This brief seeks the pressure that brings the mean nearest-neighbour distance of GaAuSe2 (P3m1) to 2.509 Å within 0.002 Å, using PBE in SIESTA 5.4.2. The choice of setting is confined to 0, 1, 2 and 3 GPa.

A first run at 1 GPa yields 2.523 Å. With the result too high and given that pressure usually brings the atoms closer together, the search moves to 2 GPa: 2.509 Å. That meets the target of 2.509 Å within the tolerance, and the search stops after two runs.